### Finding the strain along [001] under uniaxial stress that gives AlGa2As2P (Imm2) the mean nearest-neighbour distance we want

Our goal here is a mean nearest-neighbour distance of 2.411 Å for AlGa2As2P (Imm2), within 0.001 Å. We vary the strain along [001] under uniaxial stress and calculate each setting with GFN1-xTB in tblite. We can only run calculations at -1.2, 0, +1.2 and +2.4 %, so those are the settings we have to work with.

At 0 %, our first calculation gives 2.414 Å.

Right now we are too high. Here the physics helps: stretching a crystal usually moves its atoms apart. That points us to −1.2 %, which gives 2.411 Å.

Close enough: the result sits within the tolerance, so the search ends here.